Task: find the strain along [0001] under uniaxial stress at which the mean nearest-neighbour distance of MoC (WC type) reaches 2.1610 Å, within 0.0006 Å. Calculations use LDA in GPAW. The calculations cover -1, -0.5, 0, +0.5 and +1 %. No other settings are available.

Start at 0 %. Result: 2.1656 Å. The value so far is too high. Since stretching a crystal usually moves its atoms apart, the next setting is -0.5 %. It gives 2.1624 Å. Right direction, too small a step. We go on to -1 %. Result: 2.1593 Å. No setting meets the tolerance. The target 2.1610 Å lies between the results for -1 % and -0.5 %, two neighbouring settings. Neither is close enough. The nearest is -0.5 %, with 2.1624 Å. A straight line between the two results reaches the target at about -0.73 %.